Target: an effective hole mass of 0.58 mₑ, within 0.02 mₑ, among 16 crystals of space group P-4m2 that contain sulfur. Each candidate is calculated in turn with PBEsol in VASP.

The candidates and their band gap, taken from earlier calculations:

\begin{tabular}{lr}
\hline
candidate & band gap (eV) \\
\hline
Cd2SeS & 0.7 \\
Zn2TeS & 0.9 \\
ZnBeS2 & 2.9 \\
Mg2TeS & 1.6 \\
MgCd3S4 & 1.5 \\
ZnHgS2 & 0.5 \\
BeHgS2 & 1.1 \\
Ga3CuP2S2 & 0.7 \\
YCuS2 & 1.2 \\
Cd2TeS & 0.4 \\
CdZnS2 & 1.4 \\
ZnPbS2 & 0.6 \\
CdPbS2 & 1.0 \\
ZnCd3S4 & 1.2 \\
MgHgS2 & 1.1 \\
ZnCd2HgS4 & 0.7 \\
\hline
\end{tabular}

The choice was guided by earlier results for crystals of space group P-4m2 that contain sulfur: where the band gap is larger, the effective hole mass is mostly larger as well.

1. For Zn2TeS, taken first, the effective hole mass is 0.23 mₑ.
2. The value lies below the target. A larger band gap is therefore sought, and MgCd3S4, at 1.5 eV, gives 0.38 mₑ.
3. Since the last value falls short of the target, a candidate with a larger band gap is chosen. Mg2TeS (1.6 eV) gives 0.58 mₑ.

This crystal meets the target. The search was completed in three runs.